This entry searches 11 crystals that contain lithium for a transverse speed of sound of 4.292 km/s within 0.060 km/s, calculating one candidate at a time by MACE-MPA-0 in MACE 0.3.16.

Each candidate's mean atomic mass is given below. These values are known before the search starts.

| candidate | structure | mean atomic mass (u) |
|---|---|---|
| Li2LaSn | Heusler | 67.88 |
| Li6BiAs | P4/mmm | 40.69 |
| Li2CdSi2Sn | R3m | 50.20 |
| Na3Li5Se4 | P-43m | 34.96 |
| Li4TaNb2BiO12 | R3 | 39.77 |
| Li2GeSnN2O2 | Pc | 33.15 |
| LiMn2InTe4 | I-42m | 92.75 |
| Li6CdCl8 | Fm-3m | 29.18 |
| LiScO2 | P-6m2 | 20.97 |
| SrLi4N2 | I4_1/amd | 20.48 |
| NaLiAl2O4 | Pc | 18.49 |

In earlier results for crystals that contain lithium, crystals with a higher mean atomic mass mostly had a lower transverse speed of sound. I rely on this when picking the next candidate. Li2GeSnN2O2 comes first and gives 3.195 km/s. Since the result lies below the target, I choose a candidate with a lower mean atomic mass. It is SrLi4N2 (20.48 u), and the result is 3.219 km/s. The value falls short of the target. Next comes NaLiAl2O4, with a lower mean atomic mass of 18.49 u, and it gives 4.255 km/s. So this is the crystal the search was meant to find.